Finding the thickness of a film with (11-20) faces that gives CdPbTeSe (P3m1) the electron affinity we want

For CdPbTeSe (P3m1), we look for the thickness of a film with (11-20) faces that brings the electron affinity to 3.44 eV, within 0.02 eV. Each run uses PBEsol in VASP. The settings we can actually compute are 4.6, 6.9, 9.2 and 11.6 Å, and that is the full list.

We start at 11.6 Å and get 3.69 eV. Starting at an end of the range, we get a value that is too high. That leaves one direction to search in. 6.9 Å comes next and gives 3.44 eV. We now hit 3.44 eV within the tolerance, which finishes the search after two runs.